# Setting the biaxial strain in the (010) plane to reach a target band gap in YScAl2N4 (P2/m)

Using PBEsol in Quantum ESPRESSO 7.5, we searched for the biaxial strain in the (010) plane at which YScAl2N4 (P2/m) has a band gap of 0.432 eV, within 0.020 eV. Only -4.5, -3, -1.5 and 0 % are available as settings for the runs.

At 0 %, the result is 0.579 eV. Since the first run used an extreme setting and came out too high, the search could only continue in one direction. −1.5 % was next and gave 0.486 eV. A straight line through the last two runs points to about −2.4 %. The run at −3 %, the nearest setting, gives 0.384 eV. The target of 0.432 eV lies between the results for −3 % and −1.5 %. These settings are neighbours. Neither result is within the tolerance, so the search ends without a match. The closest result, 0.384 eV, came from −3 %. Interpolating linearly between the two gives about −2.3 %.